We look for the biaxial strain in the (001) plane that gives ZnSnO2 (Pm) a density of 5.677 g/cm³, within 0.005 g/cm³, using PBE calculations in VASP. The settings that can be run are -0.75, 0, +0.75 and +1.5 %, and nothing in between.

A first calculation at 0 % yields 5.714 g/cm³.

So far the result is too high, and it is known that stretching a crystal usually lowers its density. The search therefore continues with +0.75 % and obtains 5.680 g/cm³. This result lies within the tolerance, and the search ends here.